I look among 11 crystals of three elements for one with a density of 15.765 g/cm³ within 0.300 g/cm³, calculating each candidate in turn with PBEsol in VASP.

Each candidate's mean atomic mass is known beforehand and appears below.

| candidate | mean atomic mass (u) |
|---|---|
| VW3O8 (Cmmm) | 60.87 |
| Co3Rh3Ru2 (P3m1) | 85.96 |
| CoPdSi2 (Pmn2_1) | 55.38 |
| Fe7NiPt8 (Cmmm) | 125.64 |
| BaCo2As2 (I4/mmm) | 81.01 |
| GdLuO3 (P-3m1) | 76.04 |
| LiMg10Pb (P-62m) | 38.10 |
| Nb3W3C5 (Cm) | 80.94 |
| NiPtO2 (R-3m) | 71.44 |
| Zr4As4C (I4/mmm) | 75.18 |
| TiSnO3 (R-3) | 42.91 |

I chose candidates with this in mind: among crystals of three elements, earlier results show that the density is mostly higher where the mean atomic mass is higher.

1. My first calculation is for Zr4As4C and gives 4.843 g/cm³.
2. To bring the value up, I pick Fe7NiPt8, with a higher mean atomic mass (125.64 u), and get 15.651 g/cm³.

This is the crystal I was looking for.